Goal: among 9 crystals that contain germanium, one with a refractive index at 589 nm of 2.3, within 0.1. Candidates run one by one with rev-vdW-DF2 in VASP. The table gives the minimum direct gap of each candidate, taken from earlier calculations.

| candidate | minimum direct gap (eV) |
|---|---|
| GeH4 (P2_12_12_1) | 5.613 |
| PdGeS3 (C2/m) | 1.304 |
| GeH4 (C2/c) | 1.603 |
| GePb5O8 (P-1) | 2.188 |
| Sc2Ge2O5 (P-3m1) | 1.043 |
| PdGeO3 (C2/m) | 0.853 |
| In2Ge2O5 (P-3m1) | 0.430 |
| Ge3SnO6 (R3) | 3.179 |
| Mg2ZnGe3O6 (Pm) | 1.721 |

Earlier results for crystals that contain germanium show that those with a larger minimum direct gap mostly have a lower refractive index at 589 nm. This guides the choice.

Mg2ZnGe3O6 first: 2.8. To bring the result down, Ge3SnO6 was tried, having a larger minimum direct gap of 3.179 eV. It gives 2.3. This crystal lies within tolerance of the target, and the search is complete.